# Selecting from crystals of space group Cm by target minimum direct gap

This brief searches 10 crystals of space group Cm for a minimum direct gap of 1.52 eV within 0.10 eV. Candidates are calculated one by one with G0W0@PBE in VASP. All structures were relaxed with PBE before these calculations.

Listed below is the mean atomic mass of each candidate, known beforehand.

| candidate | mean atomic mass (u) |
|---|---|
| Ge2TeS | 76 |
| YAlGaN3 | 38 |
| TaNbO5 | 51 |
| Ga3SbAsP | 73 |
| GaInAsP | 73 |
| AlGa3As2P2 | 56 |
| Tl3AsSe2S | 125 |
| Al2GaSbAs2 | 66 |
| YGaN2 | 47 |
| AlGaInP3 | 51 |

In crystals of space group Cm, as earlier results show, a smaller minimum direct gap mostly accompanies a higher mean atomic mass. The search uses this as a guide.

Candidate one is YAlGaN3: 3.61 eV. Too high, so the search moves to a higher mean atomic mass and takes Ge2TeS, with 76 u. The result is 0.89 eV. A straight line through the last two results puts the target at a mean atomic mass of about 67 u. Of those left, Al2GaSbAs2 comes nearest (66 u) and gives 1.46 eV. Close enough to 1.52 eV, so this crystal is the one looked for.